**Biaxial strain in the (001) plane and the Fermi velocity of HfTiCN (P4/mmm)**

The biaxial strain in the (001) plane is sought at which the Fermi velocity of HfTiCN (P4/mmm) comes to 6.70 ×10⁵ m/s, within 0.01 ×10⁵ m/s. The Fermi velocity is calculated with r2SCAN in VASP. The admissible settings are -1, 0, +1 and +2 %, and no others.

First result, at 0 %, is 6.77 ×10⁵ m/s.

Since the value is too high and one run cannot show the direction, the next run is at -1 %. It gives 6.84 ×10⁵ m/s.

The linear estimate is about +1.0 %, and the nearest setting available is +1 %. It gives 6.71 ×10⁵ m/s.

This is close enough to the target, and the search ends here after three runs.

All runs described above are listed below in the order in which they were made.

| strain (%) | mean Fermi velocity (×10⁵ m/s) |
|---|---|
| 0 | 6.77 |
| -1 | 6.84 |
| 1 | 6.71 |